Finding a crystal with a given ionisation energy among films that contain magnesium

Among 13 films that contain magnesium, we look for one with an ionisation energy of 6.7 eV ± 0.1 eV. Candidates are calculated one by one with PBEsol in VASP.

The band gap of every candidate is known from earlier calculations and listed below.

| candidate | crystal structure | film | band gap (eV) |
|---|---|---|---|
| MgSnAs2(110) | I-42d | 10.8 Å | 0.7 |
| Mg2Zn3CdO6(10-10) | P31m | 5.0 Å | 1.8 |
| Mg5Zn2O7(100) | C2/m | 9.4 Å | 2.0 |
| LiMgSb(110) | half-Heusler | 6.7 Å | 0.2 |
| MgSnS2(001) | – | 10 Å, Sn at the surface | 0.6 |
| MgCd3Te4(11-20) | R3m | 6.9 Å | 1.7 |
| MgSiN2(11-20) | R3m | 4.6 Å | 1.3 |
| MgSiAs2(11-20) | – | 10 Å, As at the surface | 0.4 |
| MgCd4Se4S(100) | Imm2 | 8.5 Å | 1.5 |
| MgAlInO4(11-20) | R3m | 6.6 Å | 1.9 |
| MgSiO3(11-20) | R3c | 9.7 Å | 3.6 |
| MgV2O6(110) | C2/m | 9.8 Å | 2.5 |
| MgPbO2(100) | P4/nmm | 4.0 Å | 1.8 |

The choice follows a trend from earlier results for films that contain magnesium: where the band gap is larger, the ionisation energy is mostly higher as well. We begin with MgSnAs2(110). Its ionisation energy comes out as 5.2 eV. To raise the value, the next choice has a larger band gap: Mg5Zn2O7(100), with 2.0 eV, giving 4.7 eV. The rule of thumb fails for Mg5Zn2O7(100), whose result is further from the target. Since the band gap does not tell the whole story, the search continues. To raise the value, the next choice has a larger band gap: MgSiO3(11-20), with 3.6 eV, giving 6.7 eV. That matches the target of 6.7 eV, and the search among the crystals stops here.